The pressure giving a lattice parameter c of 4.678 Å ± 0.009 Å for Ti2Al5Ni (P2) is sought. Runs are made with LDA in SIESTA 5.4.2. Only the settings 0, 4, 8 and 16 GPa are available for calculation.

At 4 GPa, 4.703 Å is obtained. Because pressure usually shortens the lattice parameters, and the value obtained so far is too high, the search was moved to 16 GPa. This run gave 4.583 Å.

A straight line through the last two runs reaches the target at about 6.5 GPa. The nearest available setting, 8 GPa, gives 4.660 Å. The search ends without a match. 4 GPa and 8 GPa are adjacent settings whose results bracket the target of 4.678 Å, yet both fall outside the tolerance. 8 GPa comes closest, at 4.660 Å. Linear interpolation between them gives about 6.3 GPa for the target.